The aim is to find the strain along [0001] under uniaxial stress at which the density of LuZn3As2P (P-6m2) reaches 5.496 g/cm³, within 0.004 g/cm³. Calculations with LDA in GPAW 26.7.0 are used. Results can be obtained for -1, -0.5, 0, +0.5 and +1 %, but not for intermediate or other settings.

The first run, at 0 %, gives 5.540 g/cm³. The current value is too high, and stretching a crystal usually lowers its density. The search therefore moves to +0.5 %, which yields 5.519 g/cm³. A linear estimate from the last two runs gives about +1.05 %. The closest setting available is +1 %, which yields 5.497 g/cm³. With the target of 5.496 g/cm³ met within tolerance, no further run is needed. The search took three runs.